# Locating the share of N replaced by As at which GaN (wurtzite) attains a required maximum zone-centre vibration frequency

At which share of N replaced by As does the maximum zone-centre vibration frequency of GaN (wurtzite) come to 497.6 cm⁻¹ within 20.0 cm⁻¹? This was determined from a series of PBEsol calculations performed with VASP 6.6.1. Runs are available at 0, 12.5, 87.5 and 100 % and at no other settings.

The first run, at 12.5 %, gives 631.6 cm⁻¹.

The value exceeds the target. To establish the direction of change, we ran a second calculation at 87.5 %, which yields 504.8 cm⁻¹. With the target of 497.6 cm⁻¹ now matched within the tolerance, the search ends after two runs.